Using PBE0@PBE in GPAW 26.7.0, candidates from 11 crystals that contain zinc are calculated one after another to find a minimum direct gap of 5.70 eV, within 0.10 eV. The crystal structures had been relaxed with PBEsol before these calculations. Already known for all candidates, the mean atomic mass is listed below.

<table>
<tr><th>candidate</th><th>mean atomic mass (u)</th></tr>
<tr><td>Mg2ZnO3 (C2/m)</td><td>27.0</td></tr>
<tr><td>Cs6ZnSnTe6 (Cm)</td><td>124.8</td></tr>
<tr><td>Mg2Zn2Te3S (Cm)</td><td>74.3</td></tr>
<tr><td>Mg3ZnO4 (Pm-3m)</td><td>25.3</td></tr>
<tr><td>Zn5HgS6 (P3m1)</td><td>60.0</td></tr>
<tr><td>Zn6TeSe3S2 (C2)</td><td>68.4</td></tr>
<tr><td>Zn3CdTe4 (P3m1)</td><td>102.4</td></tr>
<tr><td>Zn3CdO4 (Cm)</td><td>46.6</td></tr>
<tr><td>ZnTe (P6_222)</td><td>96.5</td></tr>
<tr><td>MgZnCd2O4 (Amm2)</td><td>47.3</td></tr>
<tr><td>ZnSe2 (Pa-3)</td><td>74.4</td></tr>
</table>

Guiding the choice is a trend seen in earlier results for crystals that contain zinc, where a higher mean atomic mass mostly goes with a smaller minimum direct gap.

The first candidate is MgZnCd2O4, with a minimum direct gap of 2.57 eV. With the result too low, Mg3ZnO4 is chosen for its lower mean atomic mass of 25.3 u. It yields 5.86 eV. Drawing a straight line through the two latest results gives a mean atomic mass of about 26.4 u. Among the remaining crystals, Mg2ZnO3 (27.0 u) is nearest, with a result of 5.71 eV. Here the search stops, since this crystal meets the target within the tolerance.